Which of 8 crystals of space group Fd-3m has a maximum zone-centre phonon frequency without LO shift of 191 cm⁻¹, within 8 cm⁻¹? You calculate the maximum zone-centre phonon frequency without LO shift for one candidate at a time with PBEsol in SIESTA 5.4.2. The table below lists the volume per atom of each candidate, taken from earlier calculations.

```
candidate  volume per atom (Å³)
NaSb                      27.38
LiGa                      14.79
MgZn                      16.63
Zn3O4                     10.57
LiAl                      15.91
LiIn                      19.83
LiSi                      15.03
PbS2                      26.03
```

Among crystals of space group Fd-3m, those with a larger volume per atom mostly have a lower maximum zone-centre phonon frequency without LO shift in earlier results, and this guides our choice.

The first candidate is LiAl, and its maximum zone-centre phonon frequency without LO shift comes out as 392 cm⁻¹. That is too high, so the next candidate has a larger volume per atom: NaSb, with 27.38 Å³. It gives 169 cm⁻¹. Joining the last two results by a straight line, you expect the target at a volume per atom of about 26.25 Å³. You pick PbS2, at 26.03 Å³, and get 257 cm⁻¹. After three runs, the search stops. The results and the search rule put the volume per atom of the wanted crystal between 26.03 Å³ and 27.38 Å³. No untried candidate falls in this window, so the search returns no crystal. Of all results, NaSb comes closest, with 169 cm⁻¹.